Here it is shown how one of 15 crystals of space group P4/mmm can be found with a density of states near the Fermi level within 0.030 states/eV per atom of 0.521 states/eV per atom. Each calculation is made with LDA in Quantum ESPRESSO 7.5 and covers a single candidate. A different method, PBEsol, had been used to relax the crystal structures before these calculations were made. Before the search is started, the mean atomic mass is known for every candidate, as shown below.

```
candidate    mean atomic mass (u)
FePd                         81.1
Fe5Co2NiPt2                  84.6
TiTaRu2                     107.7
Mn2NiPt                      90.9
SrMg2Pb                      85.9
Ta4Co4NiRu                  111.9
FePdPt2                     138.1
Mn3Cu5Ag2                    69.8
Fe6CoNi                      56.6
Al2NiRu                      53.4
NiIr                        125.5
TiFePd6                      92.8
MnCoNi6                      58.3
Sr2TiNbO6                    41.2
AlGaCo2                      53.6
```

From earlier results it is known that, for crystals of space group P4/mmm, the density of states near the Fermi level is mostly higher when the mean atomic mass is higher. This rule, which is limited to crystals of space group P4/mmm, is followed here.

The search is started with Ta4Co4NiRu. Its density of states near the Fermi level comes out as 1.215 states/eV per atom.

The value is too high. The next candidate is therefore Al2NiRu, whose mean atomic mass of 53.4 u is lower, and 0.343 states/eV per atom is found for it.

By a linear estimate through the last two points, a mean atomic mass of about 65.3 u would be needed. Of the candidates not yet calculated, Mn3Cu5Ag2 comes nearest, at 69.8 u, and its result is 0.659 states/eV per atom.

If a straight line is drawn through the last two results, the target is expected at a mean atomic mass of about 62.6 u. The closest candidate left is MnCoNi6 (58.3 u), for which 1.215 states/eV per atom is obtained.

For MnCoNi6, the result moved away from the target rather than towards it. It can be seen that mean atomic mass is not the only thing that matters. The search is therefore carried on. A lower mean atomic mass should bring the value down, so AlGaCo2 is chosen, with 53.6 u. Its result is 0.524 states/eV per atom.

This result lies within the tolerance, and the search among the crystals is stopped here after five runs.